The target is a mean nearest-neighbour distance of 2.0020 Å for Li2NbBiO6 (R3), with a tolerance of 0.0020 Å. The setting varied is biaxial strain in the (0001) plane. Each run is a PBEsol calculation in VASP 6.6.1. Runs are available only at -3, -2, -1 and 0 %.

Starting at 0 % gives a value of 2.0152 Å. So far the result is too high. Since stretching a crystal usually moves its atoms apart, the search moves to −1 %. The value there is 2.0067 Å. The next setting comes from a straight line through the last two runs, which gives about −1.6 %. The nearest available choice is −2 %. The run there gives 1.9983 Å. The results for −2 % and −1 % lie on either side of 2.0020 Å. These two settings are neighbours, so nothing lies between them. Neither is close enough. −2 % comes closest, with 1.9983 Å. Interpolating in a straight line gives about −1.6 %.